### Finding a target maximum zone-centre phonon frequency without LO shift for ZrCd2 (I4/mmm) by varying the biaxial strain in the (001) plane

Our question is simple to state: what biaxial strain in the (001) plane brings the maximum zone-centre phonon frequency without LO shift of ZrCd2 (I4/mmm) to 153.39 cm⁻¹, to within 0.70 cm⁻¹? Calculations with PBEsol in VASP will tell us. Runs are available at -3, -1.5, 0, +1.5 and +3 % and at no other settings.

Our starting point is +3 %, which gives 150.53 cm⁻¹. The value from the first run, made at the end of the range, is too low. The remaining settings all lie on one side, so 0 % comes next. It yields 156.57 cm⁻¹. A linear estimate from the last two runs points to about +1.6 %. The nearest setting available is +1.5 %, and there the result is 153.18 cm⁻¹. This lies within the tolerance, so we are done.